Calculations with PBEsol in VASP, one candidate at a time, are used to find which of 10 crystals of space group P6_3/mmc has a mean nearest-neighbour distance of 2.419 Å, within 0.020 Å.

The table below lists the candidates with their mean atomic mass, which is already known.

```
candidate  mean atomic mass (u)
Cu3P                       55.4
TaC                        96.5
EuCuSb                    112.4
Ru3W                      121.8
BaAgP                      92.1
BaZrO3                     55.3
InGeB                      66.1
Sc2SO2                     30.8
NbP                        61.9
CdAg2                     109.4
```

For crystals of space group P6_3/mmc, earlier results suggest that the mean nearest-neighbour distance tends to be larger when the mean atomic mass is higher. We let this guide the search.

1. A calculation for Sc2SO2 comes first and yields 2.212 Å.
2. We are below the target, so we move to BaZrO3, with a higher mean atomic mass of 55.3 u. Its result is 2.229 Å.
3. This is too low, so we turn to a crystal with a higher mean atomic mass: InGeB, with 66.1 u. It gives 2.433 Å.

We have found the crystal we were looking for, which ends the search.